A target band gap among crystals that contain germanium

Here 10 crystals that contain germanium are searched for a band gap of 4.167 eV, within 0.200 eV, with one candidate at a time calculated by HSEsol+SOC in the unnamed code. The table below summarises the volume per atom of the candidates, known from earlier calculations.

| candidate | volume per atom (Å³) |
|---|---|
| TiNb2GeC4 (P3m1) | 12.958 |
| CoPtSiGe (Pmn2_1) | 13.485 |
| SiGe4SnN8 (Pm) | 12.356 |
| NiPtSiGe (Pmn2_1) | 13.806 |
| CoGe2 (rutile) | 15.819 |
| Si2Ge3SnN8 (Pm) | 12.083 |
| ZnGeP2 (I-42d) | 19.594 |
| Ge5SnN8 (Pm) | 12.730 |
| Si3Ge2SnN8 (Pm) | 11.764 |
| PdPtSiGe (Pmn2_1) | 15.104 |

Earlier results for crystals that contain germanium show that those with a larger volume per atom mostly have a smaller band gap, which guides the choice among these candidates.

The search starts with SiGe4SnN8, which gives 3.559 eV. Next, because the value is too low, comes Si3Ge2SnN8, whose volume per atom of 11.764 Å³ is smaller. Its result is 4.208 eV. So Si3Ge2SnN8, with 4.208 eV, is the crystal sought, found after two runs.